The question here is at which shear strain ε_xy the shortest interatomic distance of SiC (zinc blende) reaches 1.883 Å, within 0.001 Å. I answered it with PBE calculations in the unnamed plane-wave code. Results can be computed for 0, +0.29, +0.57, +0.86, +1.14, +1.43, +1.71 and +2 %, but not for any other setting.

At +1.14 %, the first run gives 1.888 Å.
So far the value is too high. A single run cannot show the direction. The next run is at +0.86 %. It gives 1.890 Å.
A linear estimate from the last two runs puts the target near +1.84 %. The closest setting I can use is +1.71 %. The result there is 1.883 Å.
This value is close enough to 1.883 Å. No further runs are needed.